To find the pressure at which Ga2TeS (P4/mmm) had a lattice parameter a of 3.8547 Å, within 0.0030 Å, a series of LDA calculations was run in CP2K. Only the settings 0, 1, 2, 3 and 4 GPa were available for the runs.

A first run was made at 1 GPa and gave 3.8732 Å. The value so far was too high. Since pressure usually shortens the lattice parameters, the next run used 3 GPa, which gave 3.8407 Å.

Drawing a straight line through the last two results placed the target near 2.1 GPa. The closest setting available was 2 GPa, and it gave 3.8563 Å. Since this fell within the tolerance, the search stopped after three runs.

The complete sequence of runs is summarised in the table that follows.

| pressure (GPa) | a (Å) |
|---|---|
| 1 | 3.8732 |
| 3 | 3.8407 |
| 2 | 3.8563 |